Using r2SCAN in the unnamed code, we search for the pressure at which the density of WC (P-6m2) lies within 0.06 g/cm³ of 16.40 g/cm³. Runs are available only at -2, -1, 0, 0.9, 2.1, 4.5, 9, 15, 22.5 and 30 GPa, and no intermediate settings may be used.

The first run, at 0 GPa, gives 15.61 g/cm³. So far the value is too low. Since pressure raises the density, the next setting should lie on the side that corrects this, and we therefore try 9 GPa, which gives 15.95 g/cm³. The straight line through the two latest runs meets the target at about 20.91 GPa. Taking the nearest available setting, 22.5 GPa, we find 16.42 g/cm³. This falls within the tolerance, and with it the search ends after three runs in all.